The question is which of 16 crystals of space group R-3m has a maximum zone-centre phonon frequency without LO shift of 618.07 cm⁻¹, within 20.00 cm⁻¹. The maximum zone-centre phonon frequency without LO shift is calculated for one candidate at a time with PET-OMAD-S in UPET. Values of bulk modulus, known for each candidate from previous calculations, are summarised in the following table.

| candidate | bulk modulus (GPa) |
|---|---|
| ZrTi6N7 | 268.4 |
| CuAg | 131.9 |
| Al2AsP | 92.3 |
| SiSn3S8 | 45.5 |
| Bi | 34.2 |
| CaMgO2 | 129.1 |
| LiRhO2 | 121.3 |
| Ti3Nb2N5 | 283.3 |
| RbLaO2 | 88.6 |
| Ta2Nb3C5 | 284.8 |
| CdPbSe2 | 57.1 |
| Ca2PCl | 37.1 |
| KYO2 | 83.8 |
| CsYSe2 | 37.5 |
| ScCuTe2 | 65.4 |
| LuTlTe2 | 33.6 |

Previous calculations on crystals of space group R-3m mostly show a higher maximum zone-centre phonon frequency without LO shift for those with a higher bulk modulus. The search was guided accordingly. The search is started with LuTlTe2. Its maximum zone-centre phonon frequency without LO shift is found to be 125.35 cm⁻¹. The result is below the target. ZrTi6N7, whose bulk modulus is higher (268.4 GPa), is calculated next, and 621.42 cm⁻¹ is obtained. Since the result lies within the tolerance of the target, the search among the crystals is ended here, after two runs.